Among 8 crystals of space group Pnma, which one has a density of 8.53 g/cm³ (within 0.20 g/cm³)? We compute candidates singly with LDA in the unnamed code.

The candidates and their known mean atomic masses:

```
candidate	mean atomic mass (u)
CaTiO3	27
ZrGe	82
SnO2	50
SnSe	99
ZrP2	51
NiGe	66
WP	107
HC2Cl5	25
```

Among crystals of space group Pnma, a higher mean atomic mass mostly goes with a higher density, according to earlier results. This guides our choice of candidates.

The search begins with CaTiO3 and obtains 4.23 g/cm³.

The value lies below the target, so the next candidate has a higher mean atomic mass: NiGe at 66 u, giving 8.56 g/cm³.

That matches the target 8.53 g/cm³ within the tolerance, and the search stops at this crystal after two runs.